Which pressure gives MgGeO3 (I4/mcm) the required band gap

LDA calculations in SIESTA 5.4.2 locate the pressure that gives MgGeO3 (I4/mcm) a band gap of 2.430 eV, within 0.030 eV. We relax all structures with PBE before these calculations. We can run calculations only at 0, 2.5, 5, 7.5 and 10 GPa.

Starting at 0 GPa, the result is 1.962 eV. The first run takes the outermost setting and undershoots the target. With settings available on one side only, 5 GPa comes next and produces 2.277 eV.

A straight line through the last two runs reaches the target at about 7.4 GPa. The nearest available setting is 7.5 GPa, which gives 2.426 eV. This lies within the tolerance around the target of 2.430 eV, so the search stops after three runs.